This entry seeks, among 9 films with (001) faces that contain oxygen, one with an electron affinity of 4.879 eV, within 0.070 eV. The electron affinity is calculated for one candidate at a time with LDA in GPAW 26.7.0. All structures were first relaxed with PBE. The table lists the band gap for each candidate, known from earlier calculations.

```
candidate,crystal structure,film,band gap (eV)
SnO2(001),rutile,6.5 Å,0.450
MgTa2O6(001),P4_2/mnm,18.5 Å,2.657
ZnWO4(001),P2/c,10.0 Å,3.108
MgTi2O5(001),Cmcm,10.1 Å,1.989
Li2SO4(001),P2_1/c,8.0 Å,5.676
MgGeO3(001),C2/c,10.3 Å,2.080
Si2SnO6(001),C2/c,10.2 Å,1.177
GeO2(001),Pa-3,9.5 Å,1.822
SiO2(001),P4_32_12,8.8 Å,3.503
```

Among films with (001) faces that contain oxygen, a larger band gap has mostly gone with a smaller electron affinity in earlier results, and the search uses this to choose.

The search opens with MgTa2O6(001), whose electron affinity comes out as 5.167 eV.

Since the result exceeds the target, ZnWO4(001) follows, its band gap being larger at 3.108 eV. The result is 4.966 eV.

On a straight line through the previous two results, the target falls at a band gap of about 3.303 eV. Next is SiO2(001) (3.503 eV), giving 4.864 eV.

With this result, the crystal sought has been found, and the search stops after three runs.